**The pressure at which InTe (rock salt) attains a given change in volume per atom**

The task is to find the pressure that brings the change in volume per atom of InTe (rock salt) to -7.634 %, within 0.400 %, with PW91 calculations in Quantum ESPRESSO 7.5. Calculations are available only at 2, 4, 6 and 8 GPa.

The initial run at 6 GPa yields -10.532 %. The value is too low, but one run cannot show the direction. A second run at 8 GPa gives -12.913 %. A straight line through the last two runs reaches the target at about 3.6 GPa. The nearest available setting, 4 GPa, gives -7.700 %. This is close enough to the target, and three runs suffice.